For WS2 (R3m), I need the biaxial strain in the (0001) plane that brings the band gap to 1.00 eV, within 0.02 eV. The runs use rev-vdW-DF2 in VASP 6.6.1. My choice is limited to -2.4, -1.2, 0, +1.2 and +2.4 %.

First run, at -2.4 %: 1.08 eV. I started at one end of the available settings and the value was too high. Every remaining setting lies on one side. With -1.2 % the value is 1.03 eV. From a straight line through the last two runs: about -0.5 %. Next run at 0 %, the closest I can use. Result: 0.99 eV. That is within the tolerance, so I stop here.

I collect all runs in the table below, earliest first.

| strain (%) | band gap (eV) |
|---|---|
| -2.4 | 1.08 |
| -1.2 | 1.03 |
| 0 | 0.99 |